**Finding a given minimum direct gap among crystals that contain beryllium**

Candidates: 10 crystals that contain beryllium. Target minimum direct gap 0.830 eV ± 0.100 eV. One calculation per candidate, r2SCAN, VASP. Crystal structures were relaxed with PBE before these calculations.

Listed below: candidates and mean atomic mass (known beforehand).

```
candidate    structure  mean atomic mass (u)
Be2HgS3         P6_3mc                  52.5
Y3BePS4          P-43m                  48.3
LiBeP           P4/nmm                  15.6
Mg2BeHg2Te5        R3m                 109.7
K4BeP2            R-3m                  32.5
MgBeS4          P2_1/c                  26.9
MgBe2Pb2S5        C2/m                  61.7
ZnBeO2            P3m1                  26.6
Be3PbO4          P-62c                  37.3
BaBe3O4          P-62c                  28.5
```

For crystals that contain beryllium, earlier results give a trend: where the mean atomic mass is higher, the minimum direct gap is mostly smaller. The choice of candidates follows this.

First candidate: BaBe3O4. Minimum direct gap: 4.789 eV.

Above target. The next candidate, Mg2BeHg2Te5, has a higher mean atomic mass of 109.7 u and returns 0.564 eV.

To bring the result up, MgBe2Pb2S5 is calculated next, with a lower mean atomic mass of 61.7 u. It gives 1.354 eV.

End of search, no crystal found. Bounds on mean atomic mass implied by the results and the guiding rule: 61.7 u to 109.7 u. No untried candidate lies inside these bounds. Closest: Mg2BeHg2Te5 (0.564 eV).